Screening of films with (001) faces for ionisation energy

Calculations with PBEsol in Quantum ESPRESSO 7.5, made for one candidate at a time, are used to identify which of 10 films with (001) faces has an ionisation energy of 6.197 eV, within 0.100 eV. The following table lists the mean nearest-neighbour distance of each candidate, known from earlier calculations.

| candidate | crystal structure | film | mean nearest-neighbour distance (Å) |
|---|---|---|---|
| Al2O3(001) | C2/m | 5.5 Å | 1.75 |
| TiO2(001) | I4_1/amd | 4.8 Å | 1.92 |
| KNa2I3(001) | – | 10 Å, Na at the surface | 3.28 |
| YCrO3(001) | Pnma | 5.2 Å | 1.96 |
| CaMgSi(001) | Pnma | 12.4 Å | 2.77 |
| BaSiN2(001) | Cmce | 7.6 Å | 1.94 |
| Cs2Se(001) | Pnma | 16.0 Å | 3.46 |
| HfTiO4(001) | P2_1 | 15.1 Å | 1.97 |
| NaLiV2O6(001) | C2/c | 10.7 Å | 1.78 |
| ScAlN2(001) | I4_1/amd | 8.4 Å | 2.05 |

Guided by earlier results for films with (001) faces, in which a larger mean nearest-neighbour distance mostly came with a lower ionisation energy, the search picks its candidates accordingly. First in line is YCrO3(001). Its calculated ionisation energy is 3.976 eV. Because the last result is too low, Al2O3(001) is chosen next for its smaller mean nearest-neighbour distance, 1.75 Å. It yields 6.623 eV. The last two results, on a straight line, point to a mean nearest-neighbour distance near 1.78 Å. Among the candidates not yet calculated, NaLiV2O6(001) (1.78 Å) lies nearest and gives 7.440 eV. Contrary to the rule of thumb, NaLiV2O6(001) gives a value further from the target, which shows that the mean nearest-neighbour distance is not the only factor. Further candidates are calculated. Since the result exceeds the target, the next candidate is BaSiN2(001), with a larger mean nearest-neighbour distance of 1.94 Å. Its result is 3.188 eV. A linear estimate puts the target at a mean nearest-neighbour distance of about 1.83 Å. Of the remaining crystals, TiO2(001) is nearest, at 1.92 Å, and it yields 6.175 eV. With this value inside the tolerance, the search is complete after five runs.